At which pressure does the density of ZnS (zinc blende) reach 4.24 g/cm³, within 0.02 g/cm³? Calculations with PBE in SIESTA can answer this. Runs were possible at a fixed set of settings only. These were 0, 1.5, 3 and 6 GPa.

At 1.5 GPa, the calculation gives 4.02 g/cm³. The current value is too low. Here the physics helps, since pressure raises the density. The next setting is therefore 6 GPa. It gives 4.24 g/cm³. That meets the target of 4.24 g/cm³, so the search is over.